Using PBE in CP2K, we search for the thickness of a film with (100) faces that brings the density of states near the Fermi level of WMoSi4 (Cmmm) to 0.474 states/eV per atom, accepting any result within 0.010 states/eV per atom. The calculations can be done at 4.6, 6.8, 9.1 and 11.4 Å and at no other settings.

At 4.6 Å, the starting point, the result is 0.699 states/eV per atom. The first run already used the setting at the end of the range, and its value came out too high. Only settings on one side remain, so the next run used 9.1 Å, which gave 0.474 states/eV per atom. This result is inside the tolerance, so the search is complete.